Using SevenNet-0 in SevenNet 0.13.0, I searched for the strain along [1-100] under uniaxial stress at which the volume per atom of AlInO3 (R32) equals 10.998 Å³, within a tolerance of 0.010 Å³. Please keep in mind that the runs are restricted to -1.5, 0, +1.5 and +3 %.

At 0 %, the first calculation gave 10.914 Å³. With the result too low, I relied on the fact that stretching a crystal usually gives it more volume. That points towards +1.5 %, which gave 10.968 Å³. A linear estimate from the last two runs places the target at about +2.3 %. I ran the nearest available setting, +3 %, and obtained 11.025 Å³. The search ends without a suitable setting. Between the neighbouring settings +1.5 % and +3 %, the results enclose 10.998 Å³, yet both fall outside the tolerance. The nearest is +3 %, at 11.025 Å³, and linear interpolation places the target at roughly +2.3 %.